The task is to find which of 11 crystals of three elements has a band gap of 2.18 eV, within 0.30 eV. The band gap is calculated for one candidate at a time with PBEsol+D3(BJ) in GPAW. The formation energy of each candidate is known from earlier calculations and is listed below.

```
candidate,formation energy (eV/atom)
Ag2AuSb (P-3m1),0.094
NaHF2 (R-3m),-2.305
LiHF2 (R-3m),-2.375
AlGaO3 (R3c),-2.550
ZnGa2S4 (I-4),-0.839
BaSr2Hg3 (P-3m1),-0.598
GePbC2 (P-4m2),0.971
Zn3BeS4 (P3m1),-0.917
GeSnC2 (P-4m2),0.573
GaInSb2 (P3m1),-0.010
GaAlP2 (I-42d),-0.427
```

For crystals of three elements, earlier results indicate that the band gap is mostly smaller where the formation energy is higher. This trend is used to select the next candidate.

The first calculation, for LiHF2, gives 8.14 eV. As the result lies above the target, Ag2AuSb is chosen next for its higher formation energy of 0.094 eV/atom. It yields 0.00 eV. Joining the two latest results by a straight line gives a formation energy of roughly −0.567 eV/atom for the target. Among those left, BaSr2Hg3, with −0.598 eV/atom, lies nearest. Its result is 0.00 eV. The result is too low. The next candidate therefore has a lower formation energy: Zn3BeS4, at −0.917 eV/atom, which gives 2.67 eV. The last two results, taken on a straight line, reach the target at a formation energy of approximately −0.858 eV/atom. The candidate closest to this value is ZnGa2S4 (−0.839 eV/atom), for which the result is 2.34 eV. With this result the target of 2.18 eV is met within the tolerance, and the search among the crystals ends here.